At which biaxial strain in the (10-10) plane does the density of states near the Fermi level of Cr2AlC (P6_3/mmc) reach 0.76 states/eV per atom, within 0.01 states/eV per atom? Calculations with LDA in CP2K answer this. Calculations can be done at -2, -1, 0, +1 and +2 % and at no other setting.

A first calculation at +1 % yields 0.79 states/eV per atom. This is too high, and one run does not show which way to go, so a second run is made at −1 %. It gives 0.73 states/eV per atom.

A straight line through the last two runs reaches the target at about 0.0 %. The nearest setting available is 0 %, which gives 0.76 states/eV per atom. This agrees with 0.76 states/eV per atom to within the tolerance, and the search is complete.